Out of 15 crystals that contain niobium, I looked for one with a minimum direct gap of 1.45 eV, within 0.09 eV. Each candidate was calculated in turn using r2SCAN in VASP. The crystal structures had already been relaxed with PBEsol before these calculations were done.

The following table lists the known mean atomic mass of each candidate.

| candidate | mean atomic mass (u) |
|---|---|
| Nb2O5 (Pmm2) | 38 |
| NbO2F (Amm2) | 36 |
| NbAgSO2 (Ima2) | 53 |
| NbBiO4 (P-4m2) | 61 |
| Rb2TaNbO6 (Pm) | 54 |
| Mg2ScNbO6 (Pmm2) | 28 |
| TaNbAg2O6 (Fm-3m) | 59 |
| K3Nb3B2O12 (P31m) | 30 |
| K2NbBiO6 (Fm-3m) | 48 |
| NbBiH2O6 (R-3) | 40 |
| KCaHfNbO6 (F-43m) | 45 |
| NbInGe2O6 (P4/mmm) | 45 |
| NaNbSe2 (P6_3/mmc) | 68 |
| YNbO4 (P2_1) | 41 |
| Ba2NbInO6 (P4/mmm) | 58 |

In earlier results for crystals that contain niobium, the mean atomic mass and the minimum direct gap mostly move in opposite directions, with a higher mean atomic mass going with a smaller minimum direct gap, and this guided the choice.

1. First, TaNbAg2O6 was calculated, and the result is 2.07 eV.
2. The value is above the target, so the next candidate has a higher mean atomic mass. This is NaNbSe2 (68 u), which gives 1.39 eV.

Since this is within the tolerance, the search ended here with the crystal that was being looked for, having needed two runs.